### Search for the pressure that gives LaLuAl2O6 (P4/mmm) the wanted density

At which pressure does the density of LaLuAl2O6 (P4/mmm) reach 7.50 g/cm³, within 0.01 g/cm³? This was determined with PBE calculations in Quantum ESPRESSO. Runs are restricted to 0, 1.5, 3 and 4.5 GPa.

At 0 GPa, the initial value is 7.36 g/cm³. So far the result is too low, and pressure raises the density. The search therefore moves to 1.5 GPa, where the value is 7.41 g/cm³.

Next, 4.5 GPa is chosen as the available setting nearest to 4.2 GPa, where a straight line through the last two results meets the target. It gives 7.52 g/cm³. A run at 3 GPa, between 1.5 GPa and 4.5 GPa, whose results enclose the target, gives 7.47 g/cm³. For the neighbouring settings 3 GPa and 4.5 GPa, the results lie on either side of 7.50 g/cm³, yet neither is close enough. The search therefore ends without a match. The nearest result, 7.52 g/cm³, belongs to 4.5 GPa, and a linear estimate puts the target at about 3.9 GPa.